## Crystals that contain aluminium selected by estimated Vickers hardness

Which of 13 crystals that contain aluminium has an estimated Vickers hardness of 3.5 GPa, to within 0.4 GPa? The estimated Vickers hardness is obtained candidate by candidate from PBEsol calculations in VASP. The bulk modulus of every candidate is known from earlier calculations and is given in the following table.

| candidate | bulk modulus (GPa) |
|---|---|
| Al4Ga2Sb3As3 (Pm) | 61.5 |
| Al2In2Sb3As (Pm) | 49.5 |
| AlB3N4 (P-43m) | 317.3 |
| AlGa3SbAs3 (Pmm2) | 65.2 |
| AlGaInN3 (P2_1) | 174.0 |
| AlGa3P4 (P3m1) | 85.1 |
| Al3Ga2InSb6 (P3m1) | 50.5 |
| Al3InP4 (I-42m) | 81.8 |
| Al2InAsP2 (Imm2) | 75.4 |
| Al3GaSb4 (Amm2) | 53.4 |
| Al3InAs3P (Amm2) | 70.9 |
| AlGa3InAs5 (Imm2) | 66.8 |
| Al3In3SbAs4P (Cm) | 63.1 |

For crystals that contain aluminium, previous results show a higher estimated Vickers hardness in most cases where the bulk modulus is higher. This relation directs the search. The initial calculation, for AlGa3P4, yields 7.5 GPa. The value lies above the target. The search therefore moves to Al3Ga2InSb6, with a lower bulk modulus of 50.5 GPa, and obtains 4.0 GPa. As the result exceeds the target, the next candidate has a lower bulk modulus. This is Al2In2Sb3As, at 49.5 GPa, which gives 3.6 GPa. This crystal is therefore the one sought, and the search ends.